Calculations with PBEsol, run in VASP, were used to find the pressure that brings the lattice parameter b of La2YTaO7 (Cmmm) to 10.864 Å, allowing a deviation of 0.010 Å. Calculations for this entry are available only at 0, 2.5, 5, 7.5 and 10 GPa.

A first calculation at 0 GPa returns 10.927 Å.

So far the result is too high. It is known that pressure usually shortens the lattice parameters, so 2.5 GPa is the natural next step, and it gives 10.863 Å.

With this the result falls inside the tolerance, so no further runs are needed.

By interpolation, a setting of about 2.46 GPa would give exactly 10.864 Å.